This search targets a surface energy of 1.6 J/m², within 0.1 J/m², among 10 films with (0001) faces. Each candidate is calculated separately with PBE in VASP. The table lists the mean nearest-neighbour distance for every candidate, taken from previous calculations.

| candidate | crystal structure | film | mean nearest-neighbour distance (Å) |
|---|---|---|---|
| NiIr2(0001) | CdI2 type | 19.2 Å | 2.584 |
| Sm(0001) | hcp | 6.1 Å | 3.678 |
| Zr(0001) | hcp | 7.8 Å | 3.112 |
| TlMo3Te3(0001) | P6_3/m | 4.6 Å | 2.780 |
| Mn3Ge(0001) | P6_3/mmc | 6.3 Å | 2.509 |
| HfPd3(0001) | P6_3/mmc | 7.0 Å | 2.753 |
| Lu(0001) | hcp | 13.7 Å | 3.381 |
| Si3N4(0001) | P6_3/m | 5.9 Å | 1.669 |
| Ru(0001) | hcp | 8.6 Å | 2.604 |
| Tc(0001) | hcp | 8.8 Å | 2.587 |

For films with (0001) faces, a lower surface energy has mostly been found together with a larger mean nearest-neighbour distance, and the selection relies on this.

Starting with Ru(0001), we obtain a surface energy of 2.7 J/m².

To lower the result, the search moves to a larger mean nearest-neighbour distance with Lu(0001) (3.381 Å), which gives 1.2 J/m².

A straight line through the last two results puts the target at a mean nearest-neighbour distance of about 3.174 Å. Of the remaining candidates, Zr(0001) comes nearest (3.112 Å) and gives 1.6 J/m².

This crystal meets the target of 1.6 J/m² within the tolerance, so the search stops here.